How the mean nearest-neighbour distance of AgAuPd6Sn4 (P-3m1) depends on pressure

At what pressure does the mean nearest-neighbour distance of AgAuPd6Sn4 (P-3m1) come to 2.7603 Å, to within 0.0020 Å? I looked for it with PBE, run in CP2K. I can only run it at 0, 1.5, 3 and 6 GPa.

The first run, at 0 GPa, gives 2.7849 Å. Right now the value is too high. Since pressure usually brings the atoms closer together, I moved to 3 GPa. The value there is 2.7604 Å. That is within the tolerance, so the search stops here.